This memo tracks a search over 15 crystals that contain tin. Target volume per atom: 48.717 Å³, within 0.700 Å³. Runs use MACE-MPA-0 in MACE 0.3.16, one crystal at a time.

For every candidate, the mean atomic mass is known in advance. It is given below.

```
candidate     structure  mean atomic mass (u)
SnSe2            rutile                    92
Cs4ZrSnI12         R-3m                   126
CuAgPtSn          F-43m                   121
HfSn3S8            R-3m                    66
LaGdRu6Sn4       P6/mmm                   115
Li8GeSnO8          Amm2                    21
Mg3Al2SnO8           Cm                    27
SrTi2SnO6        P4/mmm                    40
SiSn3O8            Cmmm                    43
YGeSn              Cmcm                    93
Ge3Sn2             C2/m                    91
MgSnP2            I-42d                    51
Mg4SiGe2SnN8         P1                    31
CsKSnH6O6            R3                    26
KLaSn2O6           Pmm2                    51
```

The choice follows a trend seen in earlier results. For crystals that contain tin, those with a higher mean atomic mass mostly have a larger volume per atom.

SiSn3O8 is calculated first and gives 11.309 Å³.

Too low, so we look for a higher mean atomic mass. Cs4ZrSnI12 has 126 u. It gives 48.742 Å³.

This is the crystal in question, and the search is done.